### Screening crystals that contain indium for a target band gap

We sought, among 12 crystals that contain indium, a crystal with a band gap of 0.91 eV to within 0.05 eV. Candidates were calculated one after another with PBE using CP2K. The following table gives the volume per atom of the candidates, taken from earlier calculations.

| candidate | structure | volume per atom (Å³) |
|---|---|---|
| AlInCu2W4O16 | C2 | 11.454 |
| Y2ScInN4 | R3m | 13.555 |
| Sc4GaIn2N7 | Imm2 | 11.800 |
| In2B2SbP3 | Cmm2 | 20.173 |
| Al2InN3 | P6_3mc | 12.423 |
| In3Ni2 | P-3m1 | 18.423 |
| YSc3InN5 | Cm | 12.537 |
| AlIn2As3 | P3m1 | 27.650 |
| InBSbP | R3m | 22.569 |
| In4SbAs2P | I-42m | 30.626 |
| InF3 | R-3c | 16.280 |
| In2Ni3Sb2 | C2/m | 18.767 |

Among crystals that contain indium, a larger volume per atom has mostly been found together with a smaller band gap in earlier results, and the selection of candidates was guided accordingly.

The calculation for Al2InN3, taken first, gives 1.21 eV. With the value above the target, the search moved to Y2ScInN4, a crystal with a larger volume per atom (13.555 Å³), which gives 0.88 eV. The result lies within the tolerance, and this crystal is therefore the one sought.